I searched 10 films that contain indium for a surface energy of 0.563 J/m², allowing 0.020 J/m². The calculations were made with MACE-MPA-0 in MACE 0.3.16, one candidate after another. The table below lists the mean nearest-neighbour distance of each candidate, as known from earlier calculations.

```
candidate           crystal structure    film  mean nearest-neighbour distance (Å)
InBi(001)                      P4/nmm  15.0 Å                                 3.11
GaInCu2O4(10-10)                P-3m1   5.4 Å                                 1.90
AlGaInAs3(010)                   Imm2   6.2 Å                                 2.50
In3Sb2As(010)                    Imm2   6.8 Å                                 2.73
GaInS3(010)                        Cm   5.8 Å                                 2.28
In2CuAgTe2Se2(100)                 C2  12.2 Å                                 2.57
InP(001)                    rock salt  11.1 Å                                 2.72
GaInBiI(10-10)                 P6_3mc   4.4 Å                                 2.93
In5Bi2P3(100)                   I-4m2   6.6 Å                                 2.63
InNi2Sb(100)                   Pmn2_1   7.6 Å                                 2.56
```

The search was guided by a trend seen in earlier results for films that contain indium, namely that a larger mean nearest-neighbour distance mostly comes with a lower surface energy.

For In2CuAgTe2Se2(100), the first candidate, the result was 0.473 J/m². To bring the value up, the next crystal needed a smaller mean nearest-neighbour distance. I took AlGaInAs3(010), with 2.50 Å, and the result was 0.548 J/m². That result identifies the crystal I was looking for, and no further candidates were examined.